At which biaxial strain in the (100) plane does CsHgSbSe3 (Cmc2_1) reach a density of 6.478 g/cm³, within 0.020 g/cm³? This is answered with LDA calculations in VASP 6.6.1. Only the settings -2, -1, 0, +1 and +2 % are available for calculation.

Run 1 is at 0 % and gives 6.439 g/cm³. The search has so far given a value that is too low. We used the fact that stretching a crystal usually lowers its density to choose the next setting. That setting is −2 %. The result is 6.617 g/cm³. The target is bracketed by the runs at −2 % and 0 %. The run at −1 % yields 6.528 g/cm³. The search ends without a setting that meets the tolerance. The two neighbouring settings −1 % and 0 % bracket the target of 6.478 g/cm³. Their results both lie outside the tolerance. The closest result is 6.439 g/cm³, obtained with 0 %. Interpolating linearly between them gives about −0.4 %.